### Selecting one of the films that contain aluminium by its ionisation energy

Among 13 films that contain aluminium, I looked for one with an ionisation energy of 5.540 eV within 0.060 eV, calculating the ionisation energy with LDA in VASP for one candidate at a time. I took the crystal structures from earlier relaxations performed with PBEsol.

From earlier calculations, I compiled the band gap of all candidates, as listed below.

| candidate | crystal structure | film | band gap (eV) |
|---|---|---|---|
| AlAgSeS(010) | Cc | 12.2 Å | 1.641 |
| Al5InN6(010) | C2/m | 8.9 Å | 0.296 |
| AlBN2(11-20) | P3m1 | 8.6 Å | 2.699 |
| AlGaInAs3(11-20) | P3m1 | 6.2 Å | 0.294 |
| AlGaPN(11-20) | P3m1 | 3.5 Å | 2.451 |
| ScAl2InO6(010) | P2_1/c | 7.7 Å | 2.333 |
| Al5GaN6(10-10) | – | 9 Å, Al at the surface | 2.813 |
| AlIn4As2P3(010) | Cm | 8.3 Å | 1.173 |
| Al2CS(11-20) | R3m | 3.4 Å | 1.735 |
| GaAlN2(11-20) | P3m1 | 9.4 Å | 2.308 |
| ScAl2InN4(11-20) | P3m1 | 5.0 Å | 1.161 |
| NbAlO4(100) | P2_1 | 14.6 Å | 2.460 |
| Al5Sb3As2(11-20) | – | 11 Å, As at the surface | 1.216 |

Earlier results for films that contain aluminium show that those with a larger band gap mostly have a higher ionisation energy. I used this trend to guide the choice of candidates. The search opened with Al5InN6(010), which yielded 4.716 eV. This is too low, so I turned to a crystal with a larger band gap: Al5Sb3As2(11-20), whose band gap is 1.216 eV. It gave 5.421 eV. That is too low. Moving to a larger band gap, I calculated AlAgSeS(010), whose band gap is 1.641 eV, and found 6.005 eV. After three runs, the search ends without a match. The results so far, together with the rule that guided the search, place the wanted crystal at a band gap between 1.216 eV and 1.641 eV, yet none of the untried candidates falls in that interval. The closest value I obtained was 5.421 eV, for Al5Sb3As2(11-20).